### A search over crystals of space group P3m1 that contain antimony for a chosen maximum zone-centre phonon frequency without LO shift

We search 13 crystals of space group P3m1 that contain antimony for a maximum zone-centre phonon frequency without LO shift of 299.9 cm⁻¹, allowing a deviation of 20.0 cm⁻¹. The calculations, one candidate at a time, use r2SCAN in VASP. The following table shows the bulk modulus for each candidate, as obtained in earlier calculations.

```
candidate  bulk modulus (GPa)
Ga3SbAsP                   67
AlGa2Sb3                   53
GaInSb2                    46
AlIn2Sb3                   48
GaB2SbAs2                  97
InBSbN                     97
Ga3SbAs2                   64
AlInSbN                    74
AlGaInSb3                  50
AlInSbP                    61
Al2InSb3                   52
Al4SbAs2P                  72
Ga2InSbP2                  64
```

Since earlier results for crystals of space group P3m1 that contain antimony show that those with a higher bulk modulus mostly have a higher maximum zone-centre phonon frequency without LO shift, we let the bulk modulus guide our choice.

1. The first candidate is AlGa2Sb3, and the calculation gives 324.4 cm⁻¹.
2. Because the value is above the target, we look for a lower bulk modulus and take AlGaInSb3 (50 GPa). Its result is 318.5 cm⁻¹.

This crystal is therefore the one we were looking for, and the search ends here.